### Which biaxial strain in the (001) plane brings TiH2 (I4/mmm) to the wanted mean nearest-neighbour distance

Here is how I looked for the biaxial strain in the (001) plane that brings the mean nearest-neighbour distance of TiH2 (I4/mmm) to 1.918 Å, within 0.001 Å. All runs used r2SCAN in VASP 6.6.1. Only -1.6, -0.8, 0, +0.8 and +1.6 % are available as settings for these runs.

First I tried +1.6 % and got 1.922 Å. With the current value too high, and given that stretching a crystal usually moves its atoms apart, the sensible next step was 0 %. It produced 1.910 Å. Drawing a straight line through the last two results puts the target near +1.07 %, so I went to the closest setting, +0.8 %, and got 1.916 Å. Neither of the adjacent settings +0.8 % and +1.6 % gets within the tolerance, although 1.918 Å lies between what they give. The best of them is +0.8 %, with 1.916 Å. By linear interpolation the target would be reached at about +1.07 %, which is not one of the available settings.

The table that follows lists the same runs again, in the order in which they were made.

```
strain (%)  mean nearest-neighbour distance (Å)
1.6                                       1.922
0                                         1.910
0.8                                       1.916
```